VASP calculations with PBE guide the search. The target is a mean nearest-neighbour distance of 1.979 Å for Ga3InN4 (Amm2), within 0.001 Å. We vary the biaxial strain in the (010) plane. Our data set gives results at -1.5, -1, -0.5 and 0 % only.

We start at −0.5 %. The result is 1.987 Å. Here stretching a crystal usually moves its atoms apart. Our result is too high, so −1.5 % is the sensible next step. It yields 1.978 Å. This is close enough. We end the search here.